**Which of the crystals of three elements has the wanted band gap**

Among 13 crystals of three elements, which one has a band gap of 0.94 eV, within 0.10 eV? To answer this, we calculate the band gap with optB88-vdW in VASP, one candidate after another. Before these calculations, all structures were relaxed with PBE. The mean atomic mass requires no new calculation. The table shows it for every candidate.

```
candidate	mean atomic mass (u)
TaAsO4 (Cmmm)	53.31
SnPbTe3 (R3m)	141.74
Sc4Ti3O12 (R-3)	27.13
W3Si5Ge (Cm)	84.95
BeGeAs2 (R3m)	57.87
V3Cr3Ga2 (Pmm2)	56.03
CsNiCl3 (P6_3/mmc)	59.59
Zr3HfS8 (P-42m)	59.05
BiVO4 (Pbcn)	53.99
Zn2NiO3 (P-3m1)	39.57
LiInO2 (I4_1/amd)	38.44
LaAlPb (I4_1md)	124.36
Ga2CdTe4 (I-4)	108.89
```

For crystals of three elements, earlier results indicate that the mean atomic mass and the band gap tend to move in opposite directions. This informs which candidate to try.

The starting candidate is BiVO4. The value obtained is 2.45 eV. The value is too high. A higher mean atomic mass is called for, so LaAlPb comes next (124.36 u). The result is 0.00 eV. On a linear estimate, the target corresponds to a mean atomic mass of about 97.36 u. The nearest remaining candidate is Ga2CdTe4, with a mean atomic mass of 108.89 u. It yields 0.95 eV. With this result the target is met. The search ends here.